Which of 10 crystals that contain indium has a bulk modulus of 202.24 GPa, to within 7.00 GPa? To answer this, candidates are calculated one after another with MACE-MPA-0+D3(BJ), using MACE.

Earlier calculations provide the mean nearest-neighbour distance for every candidate, as set out in the following table.

```
candidate	structure	mean nearest-neighbour distance (Å)
In2SeS	P-1	2.593
YSc2InN4	R3m	2.300
Al3GaIn4As2P6	Pm	2.438
ScAlInN3	P2_1/m	2.140
In3Sb3Te2SeS6	Cm	2.680
In2SeS	R3m	2.599
Al5In3O12	P1	1.923
In8Se7S	P3m1	2.645
Lu2GaInO6	R3	2.072
MgZnIn4O8	F-43m	2.077
```

Within crystals that contain indium, earlier results suggest that the bulk modulus is mostly lower where the mean nearest-neighbour distance is larger. The candidates are chosen with this in mind.

The search started from In2SeS (P-1), for which the calculated bulk modulus is 42.76 GPa. Because the result is too low, a candidate with a smaller mean nearest-neighbour distance followed, namely Lu2GaInO6 with 2.072 Å. The calculated value is 163.81 GPa. The last result is too low, so a crystal with a smaller mean nearest-neighbour distance was taken next: Al5In3O12, with a mean nearest-neighbour distance of 1.923 Å. It gave 203.36 GPa. This crystal meets the requirement, and the search is accordingly closed.